Among 12 films that contain sulfur, which reaches an ionisation energy of 7.34 eV to within 0.10 eV? Calculations with SIESTA 5.4.2 at the PBEsol level, one crystal at a time, decide it. All crystal structures had been relaxed with r2SCAN before these calculations. Earlier calculations give the band gap of each candidate:

```
candidate,crystal structure,film,band gap (eV)
NaS(11-20),P6_3/mmc,11.2 Å,1.17
Sn3TeSeS(11-20),P3m1,4.2 Å,1.13
Lu4S5O(100),C2,19.6 Å,2.30
Cd5SeS4(11-20),R3m,8.3 Å,1.77
Li2GePbS4(100),I-42m,9.7 Å,1.87
CdHgTeS(11-20),R3m,8.9 Å,1.27
CaSO4(100),Cmcm,7.0 Å,5.97
LaSO(110),Cmce,13.4 Å,1.73
ZnS(11-20),wurtzite,7.7 Å,3.06
Cu2S(001),P4_32_12,13.0 Å,1.05
Cu2GeS3(010),Imm2,5.5 Å,0.15
CuSbS2(100),Pnma,15.0 Å,0.22
```

The choice is guided by earlier results for films that contain sulfur: where the band gap is larger, the ionisation energy is mostly higher.

The search begins with NaS(11-20), at 3.84 eV. Too low. Next is CaSO4(100), with the larger band gap of 5.97 eV, giving 7.32 eV. The target, 7.34 eV, is met within tolerance, so the search ends with this crystal after two runs.